Screening zirconium vacancies by defect formation energy

This entry searches 11 zirconium vacancies for one with a defect formation energy of 13.227 eV, allowing 0.500 eV. I calculate candidates in turn with PBE, using the unnamed code.

For each candidate, the table below lists the maximum shift of a host atom from earlier calculations.

| candidate | crystal structure | defect | max. shift of a host atom (Å) |
|---|---|---|---|
| YZrCl2 | – | Zr vacancy, sheet, cell of 35 atoms | 0.2 |
| ZrSi2 | Cmcm | Zr vacancy, cell of 29 atoms | 0.2 |
| ZrTaIr2Si2 | Pmn2_1 | Zr vacancy, cell of 23 atoms | 0.2 |
| ZrCo2Si2 | Fmmm | Zr vacancy, −1% biaxial strain in the (110) plane, cell of 24 atoms | 0.1 |
| ZrHf3O8 | P-42m | Zr vacancy, cell of 47 atoms | 1.3 |
| ZrHfCN | Pmn2_1 | Zr vacancy, cell of 31 atoms | 0.2 |
| ZrHfNbN3 | Imm2 | Zr vacancy, cell of 29 atoms | 0.1 |
| Zr5C2N3 | R-3m | Zr vacancy (site 3 of 3), cell of 39 atoms | 0.1 |
| ZrNbN2 | P-6m2 | Zr vacancy, cell of 35 atoms | 0.1 |
| ZrTi3O8 | Cm | Zr vacancy, cell of 47 atoms | 1.3 |
| Zr3Hf3N8 | Imm2 | Zr vacancy (6-fold site), cell of 27 atoms | 0.2 |

The choice is guided by earlier results for zirconium vacancies. In these, crystals with a larger maximum shift of a host atom mostly also have a higher defect formation energy.

The first candidate is the Zr vacancy in YZrCl2, and its defect formation energy comes out as 2.495 eV.

The result is below the target. I turn to a crystal with a larger maximum shift of a host atom, the Zr vacancy in ZrHf3O8 (1.3 Å), which gives 13.218 eV.

The search is complete after two runs, since this crystal is the one that was looked for.